The task is to determine at which shear strain between [001] and [010] the band gap of Si5GeN8 (Cc) comes to 4.58 eV within 0.01 eV. Each run is an r2SCAN calculation in VASP. We start from structures that had already been relaxed with PBEsol. In this exercise the calculations can be carried out only at the settings 0, +2.25, +4.5 and +6.75 %, so the answer must be chosen from among these values.

Our first run is made at 0 %, and it gives 4.69 eV. The value from the first run, made at an extreme setting, is too high. Because no setting lies further out on that side, the search must turn toward the others, and the next run, with +4.5 %, gives 4.64 eV.

The last step went the right way but not far enough, so we continue further to +6.75 %. This gives 4.59 eV. The result is within the tolerance of the target, so we stop here, having made three runs.